Identification of a crystal with a specified electron affinity among films that contain zinc

Among 9 films that contain zinc, the one with an electron affinity of 2.855 eV, within 0.040 eV, is sought. The electron affinity is calculated with HSE03 in VASP for one candidate at a time. The crystal structures used here had been relaxed beforehand with PBEsol.

For each candidate, the band gap obtained in earlier calculations is shown below.

| candidate | crystal structure | film | band gap (eV) |
|---|---|---|---|
| ZnSiN2(11-20) | R3m | 9.2 Å | 2.1 |
| ZnSiAs2(110) | I-42d | 4.0 Å | 1.6 |
| MgZn3O4(11-20) | P3m1 | 8.1 Å | 3.1 |
| Zn3BeSeS3(11-20) | P3m1 | 7.5 Å | 3.6 |
| CdZnS2(11-20) | P3m1 | 7.9 Å | 3.1 |
| MgZnO2(110) | P4/mmm | 4.2 Å | 2.5 |
| MgZnHgTe3(100) | Imm2 | 11.2 Å | 1.8 |
| Zn5TeSe2S2(100) | Imm2 | 8.0 Å | 2.3 |
| Zn2TeS(11-20) | P3m1 | 6.1 Å | 2.8 |

The choice of candidates is guided by earlier results for films that contain zinc, in which a larger band gap mostly goes with a smaller electron affinity.

For MgZn3O4(11-20), the first candidate, the calculated electron affinity is 3.751 eV. The last result exceeds the target. A candidate with a larger band gap is therefore calculated: Zn3BeSeS3(11-20) (3.6 eV), which yields 2.847 eV. This is within the tolerance around the target of 2.855 eV, so this crystal is the one sought. The search is ended after two runs.